At which pressure does the lattice parameter a of ZrNb2N3 (P-3m1) reach 3.1148 Å, within 0.0010 Å? This is determined by calculations with PBEsol in Quantum ESPRESSO. The available settings are limited to 0, 2, 4, 6 and 8 GPa.

The first run is made at 2 GPa. Result: 3.1306 Å. The value so far is too high. Since pressure usually shortens the lattice parameters, the next setting was taken on the side this indicates: 6 GPa, which gave 3.1178 Å. Further in the same direction, at 8 GPa, a value of 3.1114 Å is found. No available setting reaches 3.1148 Å within the tolerance. The target falls between the results at 6 GPa and 8 GPa, two neighbouring settings. Of these, 6 GPa is closer, with 3.1178 Å. A linear estimate between the two results places the target at about 6.9 GPa.

All runs described above are listed below in the order in which they were carried out.

| pressure (GPa) | a (Å) |
|---|---|
| 2 | 3.1306 |
| 6 | 3.1178 |
| 8 | 3.1114 |